One of 11 crystals of space group I-4m2 is wanted whose shear modulus is 18.8 GPa within 2.0 GPa. The shear modulus comes from MACE-MPA-0 runs in MACE, one crystal per run.

Earlier calculations give the following mean nearest-neighbour distances for the candidates.

```
candidate   mean nearest-neighbour distance (Å)
HfNbSiGeO8                               1.7734
Cu3Pd3Sb2                                2.7205
In3SbAs2                                 2.7236
TaNbAl2O8                                1.7985
Mg3Se2S                                  2.5443
YTi2TaO8                                 1.8772
TaFeO4                                   1.9995
CaCoPdAs2                                2.6021
MnCoSb                                   2.5397
Ga3AsP2                                  2.4070
Mg2HgTe2Se                               2.7426
```

The mean nearest-neighbour distance serves as a guide here, since earlier results for crystals of space group I-4m2 show that a larger mean nearest-neighbour distance mostly comes with a lower shear modulus.

The first candidate is Mg2HgTe2Se, with a shear modulus of 14.3 GPa. Below the target. Next is Cu3Pd3Sb2, whose mean nearest-neighbour distance is smaller at 2.7205 Å, with a result of 29.1 GPa. Above the target. Next is In3SbAs2, whose mean nearest-neighbour distance is larger at 2.7236 Å, with a result of 18.7 GPa. That is the crystal sought. Search complete after three runs.